Target: an effective hole mass of 0.67 mₑ for H3C3S (P2_1/c), within 0.01 mₑ. Setting varied: pressure. Each run is calculated with rVV10 in VASP 6.6.1. The set of permitted settings is limited to 0, 2, 4 and 6 GPa.

The first run, at 0 GPa, gives 0.88 mₑ.

With the first run at an end of the range and its value too high, only one direction is left to explore. The workflow continues with 4 GPa: 0.67 mₑ.

That lies within the tolerance, which ends the search.